The task is to find, among 13 crystals that contain phosphorus, one with a band gap of 1.79 eV ± 0.07 eV. Candidates are calculated one by one with LDA in FLEUR. The crystal structures used here were relaxed beforehand with r2SCAN. Known beforehand is the mean atomic mass of every candidate:

| candidate | structure | mean atomic mass (u) |
|---|---|---|
| MgAuP | P4/nmm | 84.1 |
| Hf5P2CN2 | Cm | 99.4 |
| MgGeAsP | I2_12_12_1 | 50.7 |
| AlGaAsP | I2_12_12_1 | 50.7 |
| Ca2SnPBr3 | P4/mmm | 67.1 |
| AlP | wurtzite | 29.0 |
| CuPN2 | I-42d | 30.6 |
| GaP | P4_2/mnm | 50.3 |
| CdSiP2 | I-42d | 50.6 |
| B2PN | R3m | 16.7 |
| CdSnP2 | I-42d | 73.3 |
| Al2GaAsP2 | I-4m2 | 43.4 |
| Y3AlP4 | Pm-3m | 52.2 |

The candidates are crystals that contain phosphorus. In earlier results for such crystals, a higher mean atomic mass mostly went with a smaller band gap. This rule guides the search.

CdSiP2 goes first and gives 1.24 eV.

Since this falls short of the target, the search moves to a lower mean atomic mass. CuPN2 has 30.6 u and gives 1.83 eV.

This crystal meets the target of 1.79 eV. The search stops here.